At which biaxial strain in the (001) plane does the volume per atom of ZnCdSnO4 (Pmma) reach 13.25 Å³, within 0.02 Å³? We answer this with PBE calculations in VASP 6.6.1. No setting other than -1.6, -0.8, 0, +0.8 and +1.6 % can be sampled.

We start at 0 % and obtain 13.43 Å³.

-0.8 % is chosen next because the value is too high and stretching a crystal usually gives it more volume. This run gives 13.34 Å³.

A straight line through the last two runs reaches the target at about -1.60 %. The nearest available setting, -1.6 %, gives 13.25 Å³.

No further adjustment is required, as this result meets the tolerance.